Here the question is at which biaxial strain in the (010) plane the density of Zn7HgTe8 (Pm) comes to 5.70 g/cm³ (within 0.02 g/cm³). Calculations with r2SCAN in VASP 6.6.1 provide the answer. Runs are available at -1.5, 0, +1.5 and +3 % and at no other settings.

At -1.5 %, the starting point, the result is 6.05 g/cm³.

The value so far is too high. Since stretching a crystal usually lowers its density, the next run moved to 0 %, which gave 5.93 g/cm³.

Following a straight line through the two most recent runs, we expect the target around +2.9 %. At +3 %, the nearest available setting, we obtain 5.71 g/cm³.

This is within the tolerance of the target value, so the search ends here after three runs.